Runs with LDA in VASP 6.6.1 were used to locate the number of layers at which the minimum direct gap of HfSeS (P3m1) equals 1.297 eV to within 0.007 eV. Only 1, 2, 3 and 5 layers are available as settings for the runs.

At 3 layers, the first calculation gives 1.348 eV. The result lies above the target, so a second point is needed to find the direction. At 1 layer the value is 1.432 eV. The direction was wrong. A run on the other side, at 5 layers, gives 1.301 eV. That is within the tolerance, so the search stops here.

The runs from the description above, listed in the order they were done:

| layers | minimum direct gap (eV) |
|---|---|
| 3 | 1.348 |
| 1 | 1.432 |
| 5 | 1.301 |